Which of 8 crystals of two elements has a density of 2.8 g/cm³, within 0.2 g/cm³? We calculate the density with PBE+D3 in GPAW 26.7.0, one candidate at a time.

The table gives the known mean atomic mass of each candidate.

| candidate | mean atomic mass (u) |
|---|---|
| CsI (CsCl type) | 129.9 |
| MgB2 (P6/mmm) | 15.3 |
| HgTe (zinc blende) | 164.1 |
| PtS2 (CdI2 type) | 86.4 |
| CuO (NiAs type) | 39.8 |
| TaS2 (P6_3/mmc) | 81.7 |
| PtSe2 (CdI2 type) | 117.7 |
| SiO2 (P6_422) | 20.0 |

The choice follows a trend seen in earlier results for crystals of two elements. Those with a higher mean atomic mass mostly have a higher density.

The candidate CuO goes first and gives 7.0 g/cm³. That is too high, so the next candidate has a lower mean atomic mass: MgB2, at 15.3 u. It gives 2.7 g/cm³. The result matches the target of 2.8 g/cm³ within the tolerance. This is the crystal the search looks for.